### Tuning the transverse strain of GaCuTe2 (I-42d) by strain along [001] under uniaxial stress

At which strain along [001] under uniaxial stress does the transverse strain of GaCuTe2 (I-42d) come to 0.503 %, within 0.050 %? We answer this with PBE calculations in GPAW. Runs are available at -1.5, -0.75, +0.75 and +1.5 % and at no other setting.

Our first run uses +0.75 % and returns -0.258 %.

With the value too low, the study turns to the side that the physics favours, because a crystal that is stretched in one direction usually shrinks across it. It runs -0.75 % and obtains 0.264 %.

A straight line through the last two runs reaches the target at about -1.44 %. The nearest available setting, -1.5 %, gives 0.533 %.

This falls inside the tolerance, and no further run is needed.